### Search for the biaxial strain in the (110) plane that gives ZrO2 (P4_2/nmc) the wanted volume per atom

For ZrO2 (P4_2/nmc), the biaxial strain in the (110) plane was sought at which the calculated volume per atom equals 11.82 Å³ within 0.02 Å³. All runs used PBE in VASP. At -0.75, 0, +0.75 and +1.5 %, and at no other setting, runs could be performed.

The first run, at 0 %, gives 11.55 Å³. So far the result is too low, and stretching a crystal usually gives it more volume. The search therefore moves to +0.75 %, where the value is 11.69 Å³. The linear estimate based on the last two runs is about +1.45 %. Running at the nearest available setting, +1.5 %, yields 11.83 Å³. This lies within the tolerance, so the search ends here.